For Ga3SbAs2 (Imm2), the biaxial strain in the (100) plane is adjusted until the mean nearest-neighbour distance comes to 2.4738 Å, within 0.0020 Å. The mean nearest-neighbour distance is calculated with MACE-MPA-0+D3(BJ) in MACE 0.3.16. Runs are available only at -3, -2, -1 and 0 %.

At 0 %, the first run gives 2.4871 Å.

So far the result is too high. Because stretching a crystal usually moves its atoms apart, the search moved to -2 %. That run gave 2.4612 Å.

The last two runs, joined by a straight line, point to about -1.0 %. The next run is at -1 %, the nearest setting. It gives 2.4736 Å.

This is within the tolerance of the target, so the search stops.

All runs are listed below in the order they were made.

```
strain (%)  mean nearest-neighbour distance (Å)
0                                        2.4871
-2                                       2.4612
-1                                       2.4736
```